The volume per atom of WC (P-6m2) is to be brought to 10.15 Å³, within 0.02 Å³, by choosing the uniaxial strain along z. Calculations use r2SCAN in the unnamed plane-wave code. Only the settings -3, -2.5, -2, -1.5, -1, -0.5 and 0 % are available for calculation.

The search starts at -1 %, which gives 10.31 Å³. The last result was too high. The relevant physical fact is that stretching a crystal usually gives it more volume. Accordingly, -1.5 % was chosen next. This run gave 10.26 Å³. Drawing a straight line through the last two runs gives about -2.60 %. At -2.5 %, the nearest available setting, the result is 10.16 Å³. The target is met within the tolerance. The search ends with this run.